We seek the pressure for which the elastic constant C44 of Re (hcp) equals 171.0 GPa within 0.5 GPa. The calculations are done with PBEsol using VASP 6.6.1. The set of possible settings was limited to 0, 2, 4 and 8 GPa.

The starting point is 2 GPa. It gives 173.8 GPa. The value exceeds the target. A second run at 0 GPa is needed to find the direction. It yields 171.1 GPa. The result falls within the tolerance. In total, the search took two runs.